The search concerns which of 12 crystals that contain tungsten has a phonon-limited resistivity at 300 K of 13 μΩ cm to within 1 μΩ cm. Candidates are evaluated one by one using PBEsol in the unnamed code. Values of the Fermi velocity from earlier calculations are given below for all candidates.

```
candidate  structure  mean Fermi velocity (×10⁵ m/s)
TiWGe2          P4mm                             4.9
WMoGe            R3m                             3.4
Cu2W          P6/mmm                             2.7
Nb2W          I4/mmm                             5.4
TiNbAlW         P4mm                             2.8
TaWMo2         F-43m                             7.5
TaVRuW         F-43m                             3.0
AlWMoC          P3m1                             3.5
VW         CsCl type                             6.0
CuIr2W        P4/mmm                             5.3
NbW        CsCl type                             8.4
TiIr2W        P4/mmm                             4.2
```

The choice of candidates is guided by earlier results for crystals that contain tungsten, in which those with a higher Fermi velocity mostly show a lower phonon-limited resistivity at 300 K.

1. The search begins with TiNbAlW, for which a phonon-limited resistivity at 300 K of 42 μΩ cm is calculated.
2. As the result is too high, Nb2W is calculated next, its Fermi velocity of 5.4 ×10⁵ m/s being higher. It yields 9 μΩ cm.
3. A linear estimate from the last two results puts the target near a Fermi velocity of 5.1 ×10⁵ m/s. The nearest remaining candidate, TiWGe2, with 4.9 ×10⁵ m/s, yields 18 μΩ cm.
4. A straight line through the last two results places the target at a Fermi velocity of about 5.2 ×10⁵ m/s. Of the remaining candidates, CuIr2W (5.3 ×10⁵ m/s) lies closest and gives 13 μΩ cm.

This result is within the tolerance, so this crystal was identified as the one sought.